I wanted one of 10 crystals that contain tin with a band gap of 2.02 eV, within 0.08 eV. The candidates were calculated one by one with AM05 in VASP 6.6.1. The crystal structures were relaxed beforehand with a different method, PBEsol. Known mean atomic mass for all candidates:

```
candidate           mean atomic mass (u)
Si8GeSn (P1)                       41.60
CuAgSn3 (P3m1)                    105.51
Ag2PdSnO4 (I-4m2)                  63.11
TlSn2SbO6 (Amm2)                   65.96
SnPb3S4 (Cmmm)                    108.57
SnO2 (P6_422)                      50.24
Ag3Pd3Sn2 (Pm)                    110.04
Sr2TiSnO6 (P4/mmm)                 43.78
SnPbSeS (Pmm2)                    109.24
HfGeSn4N8 (Pm)                     59.86
```

Among crystals that contain tin, the earlier data show mean atomic mass and band gap mostly moving in opposite directions: a higher mean atomic mass usually means a smaller band gap. The choice of candidates follows that.

The first calculation is for SnPbSeS. It gives 0.00 eV.

That's below the target. Next is SnO2, whose mean atomic mass is lower at 50.24 u, and it gives 2.06 eV.

This crystal fits 2.02 eV, which means the search is over after two runs.